## Screening crystals that contain molybdenum by density

The question was which of 13 crystals that contain molybdenum has a density of 8.31 g/cm³, within 0.20 g/cm³. I calculated the density one candidate at a time with MACE-MPA-0 in MACE 0.3.16.

Below is the mean atomic mass of each candidate, which was known beforehand.

| candidate | structure | mean atomic mass (u) |
|---|---|---|
| Ta2MoSi6 | I4/mmm | 69.6 |
| MnMoN | I-4m2 | 55.0 |
| Cd2MoC2 | Imm2 | 69.0 |
| TiMo | CsCl type | 71.9 |
| VMo2Si5Ge | Cm | 50.7 |
| Nb3MoSi4 | Pm | 60.9 |
| Hf3Mo3CN5 | P3m1 | 75.4 |
| TiCo3Rh3Mo | P-4m2 | 78.7 |
| CrMo3N4 | P-6m2 | 49.5 |
| CoMoGe | P-62m | 75.8 |
| RuMo3 | Fm-3m | 97.2 |
| CrMo5Si2 | P-4m2 | 73.5 |
| TaW5Mo2 | Pm | 161.5 |

Earlier results for crystals that contain molybdenum show that those with a higher mean atomic mass mostly have a higher density as well, so I used that to guide the choice. I started with Nb3MoSi4, which gave 6.71 g/cm³. That is too low, so the next candidate needed a higher mean atomic mass: TiCo3Rh3Mo, with 78.7 u. It gave 9.89 g/cm³. The last two results, joined by a straight line, point to a mean atomic mass of about 69.9 u. Among those left, Ta2MoSi6 is closest with 69.6 u. Its result was 8.18 g/cm³. This one fits, and the search ended after three runs.